The question addressed here was at which share of Te replaced by S the volume per atom of Cd2TeSe (R3m) would equal 28.6 Å³ to within 0.2 Å³. It was answered with PET-OMAD-S calculations in UPET 0.3.1. The grid of settings comprised 0, 25, 50, 75 and 100 % only.

The initial setting was 100 %, giving 26.4 Å³.

The starting run was made at the end of the available range, and its value was too low. Only settings on one side were left, and 50 % was tried next. It gave 28.7 Å³.

The result met the target of 28.6 Å³ within the tolerance, so no further runs were made.